The aim here is to find the strain along [1-100] under uniaxial stress at which FeCo9 (P-6m2) has a mean nearest-neighbour distance of 2.4599 Å, to within 0.0020 Å, using PBE in VASP. The choice is restricted to the settings 0, +1.5, +3 and +4.5 %, since runs are possible at these values only.

The search begins at 0 %, with a result of 2.4701 Å. Next came +3 %, which gave 2.4567 Å. It was chosen because the first run, made at the outermost setting, had produced a value that was too high, leaving only the settings on one side.

The runs at 0 % and +3 % fall on either side of the target. A run at +1.5 %, between the two, gives 2.4651 Å. Between +1.5 % and +3 %, which sit next to each other among the available settings, the result crosses the target of 2.4599 Å. Neither one falls within the tolerance, though, so the search stops without a match. +3 % comes closest with 2.4567 Å, and a straight line between the two would hit the target near +2.4 %.